Goal for CdP4 (P2_1/c): find the strain along [001] under uniaxial stress at which its minimum direct gap reaches 0.59 eV, within 0.01 eV. We calculate this with PBE in VASP 6.6.1. The crystal structures were relaxed beforehand with PBEsol. The available settings are limited to 0, +0.75, +1.5 and +2.25 %, and the answer must be sought among these.

At +1.5 % the first run comes out at 0.57 eV.

Too low so far. To see which direction helps, a second run at +0.75 %: 0.52 eV.

Wrong direction. We switched to +2.25 % on the other side and got 0.63 eV.

No setting hits the target. +1.5 % and +2.25 % are neighbours and their results bracket 0.59 eV, yet both miss the tolerance. Best of the two is +1.5 % with 0.57 eV. Interpolating linearly, the target would be reached at about +1.75 %.

All runs so far, in the order we ran them:

| strain (%) | minimum direct gap (eV) |
|---|---|
| 1.5 | 0.57 |
| 0.75 | 0.52 |
| 2.25 | 0.63 |